## Which biaxial strain in the (0001) plane gives SiC (wurtzite) the wanted density

Here I determine the biaxial strain in the (0001) plane at which SiC (wurtzite) reaches a density of 3.17 g/cm³, within 0.01 g/cm³, by calculation with LDA in SIESTA 5.4.2. Only the following settings can be computed: -1.5, -0.75, 0, +0.75 and +1.5 %.

The first run, at +0.75 %, gives 3.21 g/cm³. +1.5 % is the next setting I try, because the value is too high and stretching a crystal usually lowers its density. It yields 3.16 g/cm³. This satisfies the tolerance, so no further run is needed. Interpolating between the runs, I would expect exactly 3.17 g/cm³ at about +1.350 %.